Using VASP with PBEsol, runs at several values of the strain along [0001] under uniaxial stress are made until the volume per atom of YAlO3 (R32) is within 0.01 Å³ of 11.20 Å³. Runs are available only at the following settings: -3, -2, -1 and 0 %.

The first calculation is done at 0 % and comes out at 11.31 Å³. So far the result is too high. It is known that stretching a crystal usually gives it more volume, which points the search toward -2 %. That run gives 11.20 Å³. That is within the tolerance of the target, so the search ends after two runs in total.